Here the question was which of 13 crystals of four elements reaches a band gap of 0.7 eV, to within 0.1 eV. The candidates were done one after another with PBE in GPAW 26.7.0 with local orbitals. The structures were not relaxed with the same method. That step had been done with PBEsol beforehand.

Before starting, we already had the mean atomic mass for all candidates, given in the following table.

| candidate | structure | mean atomic mass (u) |
|---|---|---|
| K2CuBiI6 | Fm-3m | 111.21 |
| Fe4SbAs3S4 | P1 | 58.18 |
| MgZnHgTe3 | Imm2 | 112.18 |
| Mg3BiAs2P | P-6m2 | 66.10 |
| MnBe3Au3Hg | R3 | 109.18 |
| AlGaIn2As4 | P3m1 | 78.25 |
| ScAlGa2N4 | P2/m | 33.43 |
| AlGaBP3 | P3m1 | 33.41 |
| Al3Ga2As2P3 | Cm | 46.32 |
| ZrHfGe2O8 | I-4 | 45.25 |
| Zn6WTeN8 | Pm | 50.99 |
| YTi2AuO6 | Pmn2_1 | 47.76 |
| GaInBP3 | P3m1 | 48.05 |

For crystals of four elements, earlier results suggest a trend: the mean atomic mass and the band gap tend to move in opposite directions, so those with a higher mean atomic mass mostly have a smaller band gap. This guides which one to pick.

For the first run I took K2CuBiI6, and the result is 0.2 eV.

The result is below the target. I therefore moved to a crystal with a lower mean atomic mass, namely MnBe3Au3Hg (109.18 u), which gives 0.0 eV.

Against expectation, the result for MnBe3Au3Hg is further from the target. The mean atomic mass is evidently not the whole story, so the search continues. Since the value falls short, the next candidate is AlGaIn2As4, whose mean atomic mass of 78.25 u is lower. The result is 0.0 eV.

That is too low, so the next candidate should have a lower mean atomic mass: Fe4SbAs3S4, with a mean atomic mass of 58.18 u. It gives 0.7 eV.

That is close enough to 0.7 eV, so the search stops with this crystal.